# Search among crystals that contain oxygen for a given elastic constant C11

Sought: a crystal, out of 11 crystals that contain oxygen, whose elastic constant C11 is within 9.00 GPa of 194.17 GPa. Method: SevenNet-0. Program: SevenNet 0.13.0. One candidate per run. The candidates and their formation energy, taken from earlier calculations:

```
candidate,structure,formation energy (eV/atom)
MgGeO3,R-3,-2.163
Mg6CdO7,I4/mmm,-2.431
Rb3AgO2,R-3c,-0.907
Zn2Al2CdO6,R3m,-1.987
MgZn2CuO4,P-42m,-1.463
MgTiO3,R3c,-2.975
BaSnCO,P3m1,-0.602
La3Si2N3O4,I-4m2,-2.235
ScAlO3,R32,-3.253
KAsO2,R-3m,-1.046
Ca6SnO8,Fm-3m,-2.765
```

For crystals that contain oxygen, earlier results indicate that the elastic constant C11 is mostly lower when the formation energy is higher. This is used to select candidates.

MgGeO3 is taken first. Result: 324.99 GPa. The result is too high. KAsO2, with a higher formation energy of −1.046 eV/atom, follows and gives 179.39 GPa. The result is too low. MgZn2CuO4, with a lower formation energy of −1.463 eV/atom, follows and gives 138.55 GPa. For MgZn2CuO4 the value departs from the target despite its formation energy. Factors other than formation energy play a role, and the search goes on. Since the result falls short of the target, the search turns to Zn2Al2CdO6, whose formation energy is lower, at −1.987 eV/atom. Its result is 191.11 GPa. This is within the tolerance of the target, so this crystal is the one sought.